At which biaxial strain in the (0001) plane does the minimum direct gap of SiO2 (P3_221) come to 8.048 eV, within 0.009 eV? We find out with HSE06@PBE in GPAW. Before these calculations we relax all structures with PBEsol. The runs exist for -2, -1, 0, +1 and +2 %, and for no other settings.

At 0 % the calculation gives 7.971 eV. Too low. To find the direction we need a second point. At +1 % the result is 7.926 eV. Fit a straight line to the last two points. It predicts the target at about -1.7 %. At -2 %, the nearest setting, we obtain 8.054 eV. This lies within the tolerance of the target, so the search ends.